A crystal with a chosen maximum zone-centre phonon frequency without LO shift among crystals that contain selenium

I ask which of 10 crystals that contain selenium has a maximum zone-centre phonon frequency without LO shift of 354.3 cm⁻¹, within 10.0 cm⁻¹, and calculate the maximum zone-centre phonon frequency without LO shift for one candidate at a time with PBE+D3(BJ) in VASP. The table below gives the known mean atomic mass of all candidates.

| candidate | mean atomic mass (u) |
|---|---|
| GaInSe2 (R3m) | 86 |
| ZrSeS (P-6m2) | 67 |
| HfTeSe (P2/m) | 128 |
| Al4Se3S (P3m1) | 47 |
| Al4SeS3 (P3m1) | 35 |
| TiTaSe4 (P-6m2) | 91 |
| HfPt2Se6 (P-3m1) | 116 |
| Ga3InSe4 (P3m1) | 80 |
| TiPtSe2S2 (Pm) | 78 |
| Te5Se (C2) | 119 |

Among crystals that contain selenium, a higher mean atomic mass has mostly gone with a lower maximum zone-centre phonon frequency without LO shift in earlier results. I let this guide which candidate to try.

Beginning with HfPt2Se6, I get 230.3 cm⁻¹. The result stays under the target, so the next candidate should have a lower mean atomic mass. For Ga3InSe4, with 80 u, I get 295.5 cm⁻¹. A straight line through the last two results puts the target at a mean atomic mass of about 48 u. Of the candidates left, Al4Se3S comes nearest with 47 u, and it gives 471.1 cm⁻¹. A linear estimate from the last two results places the target near a mean atomic mass of 69 u. The closest remaining candidate is ZrSeS (67 u). It gives 354.7 cm⁻¹. This crystal fits 354.3 cm⁻¹, and it ends the search after four runs.